This entry records a search over pressure for LiCuPbN2 (P-4m2). The target is a density of 8.56 g/cm³, within 0.04 g/cm³, and each run is a PBEsol calculation in Quantum ESPRESSO 7.5. The available runs cover 0, 4, 8 and 12 GPa and nothing in between.

The run at 0 GPa comes out at 7.97 g/cm³.

With the value too low, I used what is known from physics: pressure raises the density. That pointed me to 4 GPa, and the run gave 8.27 g/cm³.

By a linear estimate from the last two runs, the target lies near 7.9 GPa. I run the closest available setting, 8 GPa, and get 8.53 g/cm³.

That is close enough, so no further runs were needed.

I list the runs below in the same order as I carried them out.

| pressure (GPa) | density (g/cm³) |
|---|---|
| 0 | 7.97 |
| 4 | 8.27 |
| 8 | 8.53 |